This search uses PBE in SIESTA 5.4.2 to calculate the formation energy of 13 crystals of space group P-3m1, one at a time, until one comes to -0.455 eV/atom within 0.080 eV/atom.

For every candidate, the mean atomic mass is known in advance, as the table shows.

```
candidate  mean atomic mass (u)
ZnPtSn2                   124.5
Mn2Pd                      72.1
Si2Sn                      58.3
Ti4Ta2CN                   72.4
ReMoP2                     86.0
Sc2VN3                     30.5
NbMnP2                     52.4
In2CuSn                   103.0
Ti4V2CN                    39.9
WMo2O9                     43.3
Co2Ni9Pt                   70.1
Zr5NbN6                    52.8
Cu3P                       55.4
```

In earlier results for crystals of space group P-3m1, a higher formation energy mostly came with a higher mean atomic mass, so the mean atomic mass serves as a guide.

1. For the first candidate, In2CuSn, the calculated formation energy is 0.162 eV/atom.
2. Too high, so the next pick has a lower mean atomic mass. That is Ti4Ta2CN, at 72.4 u, and it comes out at -0.728 eV/atom.
3. Using a linear estimate, a mean atomic mass of about 81.8 u should hit the target. The best match left is ReMoP2, with 86.0 u, and its result is -0.336 eV/atom.

The results so far, together with the search rule, narrow the wanted mean atomic mass to between 72.4 u and 86.0 u. Unfortunately, no candidate left to try falls there, so the search ends here. The closest value we saw was -0.336 eV/atom, for ReMoP2.